## Screening crystals that contain chlorine by maximum zone-centre phonon frequency without LO shift

From 10 crystals that contain chlorine, find one with a maximum zone-centre phonon frequency without LO shift of 808.16 cm⁻¹, to within 7.00 cm⁻¹. Candidates are calculated singly with PBE in VASP. Given data: the volume per atom of every candidate, taken from earlier calculations.

```
candidate                   volume per atom (Å³)
Ga2PCl (Pmn2_1)                           21.144
Na4BrCl3 (I4/mmm)                         24.096
Na3I2Cl (P-3m1)                           30.545
CsKTeCl6 (F-43m)                          33.203
LuBe2N2Cl (P-6m2)                         11.508
SnClF (P4/nmm)                            20.325
Na3ICl2 (P-3m1)                           26.685
Cs2HfWCl6 (P-3m1)                         29.086
CsPbCl3 (cubic perovskite)                37.352
AlCl3 (R-3c)                              21.129
```

Guide for the choice: in earlier results for crystals that contain chlorine, the maximum zone-centre phonon frequency without LO shift is mostly lower where the volume per atom is larger.

First comes SnClF. Its maximum zone-centre phonon frequency without LO shift is 274.69 cm⁻¹. To bring the value up, LuBe2N2Cl is taken next, since its volume per atom is smaller (11.508 Å³). The result is 807.13 cm⁻¹. Since this result meets the target within the tolerance, this crystal is the answer.